Finding the thickness of a film with (11-20) faces that gives TeO3 (R-3c) a chosen minimum direct gap

The aim here is a minimum direct gap of 0.39 eV for TeO3 (R-3c), to within 0.03 eV, by adjusting the thickness of a film with (11-20) faces. Each trial is a calculation with PBE in Quantum ESPRESSO. It helps to keep in mind that the calculations cover just 5.1, 7.6, 10.1 and 12.6 Å, and nothing beyond these settings.

The search opens at 12.6 Å, with a result of 0.18 eV. The first run already used a setting at one end of the available range, and its result came out too low. That leaves only settings on one side to try, so the next run uses 7.6 Å. It gives 0.41 eV. The value now falls within the accepted range around the target, so the search is complete after two runs.